We determine, with r2SCAN in VASP 6.6.1, the biaxial strain in the (001) plane at which MgSO4 (Cmcm) attains a volume per atom of 10.86 Å³ to within 0.01 Å³. Calculations are available only at -1.5, -1, -0.5 and 0 %.

At 0 %, the result is 10.90 Å³.

The current value is too high, and stretching a crystal usually gives it more volume. The search therefore moves to −0.5 %, with 10.84 Å³.

No setting meets the target of 10.86 Å³. It lies between the results for the neighbours −0.5 % and 0 %, both outside tolerance. −0.5 % comes closest, at 10.84 Å³, and a straight line between the two gives about −0.33 %.